The task is to find the pressure that brings the mean nearest-neighbour distance of RbNaO (P4/nmm) to 2.30 Å, within 0.01 Å, using PBEsol in ABINIT. Our options for the calculation are 0, 1.5, 3 and 6 GPa. Any answer has to be one of these.

We start at 0 GPa and get 2.34 Å. So far the result is too high. We know that pressure usually brings the atoms closer together. That points us to 3 GPa, which comes out at 2.30 Å. So we are within the tolerance of the target and can stop here.